## Finding the biaxial strain in the (0001) plane at which Ta5Si3 (P6_3/mcm) reaches a given density

The question is at which biaxial strain in the (0001) plane the density of Ta5Si3 (P6_3/mcm) reaches 12.50 g/cm³, within 0.04 g/cm³. I answered it with PBE calculations in VASP. The available settings for runs are -2, -1, 0, +1 and +2 %, and no others.

Starting at 0 % gives 12.70 g/cm³.

The value so far is too high. Since stretching a crystal usually lowers its density, the next run was +1 %, which gave 12.51 g/cm³. This meets the target of 12.50 g/cm³ within the tolerance, and the search stops after two runs.